Which of 13 crystals that contain selenium has a density of 4.8 g/cm³, within 0.2 g/cm³? To answer this, the density is calculated for one candidate at a time with vdW-DF-cx in SIESTA. The mean atomic mass is already known for every candidate and is listed below.

```
candidate            mean atomic mass (u)
RuSe2 (Pa-3)                        86.34
TaMo2Te4Se2 (P3m1)                 115.69
RbSr3AsSe2 (P4/mmm)                 83.03
GeSnSe4 (P2/m)                      84.54
ReMoSe4 (P-6m2)                     99.67
ZnHgTeSe (R3m)                     118.14
AlAgSe2 (I-42d)                     73.20
Bi2SeO2 (I4/mmm)                   105.79
YSe (rock salt)                     83.94
LiW6Se8 (R-3)                      116.12
ScCuSe2 (R-3m)                      66.61
MgHgSe2 (P3m1)                      95.71
MgHgTeSe (R3m)                     107.87
```

For crystals that contain selenium, earlier results indicate that the density is mostly higher where the mean atomic mass is higher. This trend guides the choice. The search starts with MgHgTeSe, whose density is found to be 5.7 g/cm³. This is too high, so a crystal with a lower mean atomic mass comes next: ReMoSe4, whose mean atomic mass is 99.67 u. It gives 8.3 g/cm³. The rule of thumb fails for ReMoSe4, whose result moved away from the target, indicating that the mean atomic mass does not account for everything. More candidates follow. A lower mean atomic mass is needed after this high result, and ScCuSe2, at 66.61 u, is calculated next, giving 4.4 g/cm³. A straight line through the last two results places the target at a mean atomic mass of about 70.00 u. Of the remaining candidates, AlAgSe2 comes closest (73.20 u), and it gives 4.9 g/cm³. That crystal meets the target of 4.8 g/cm³, and the search stops here.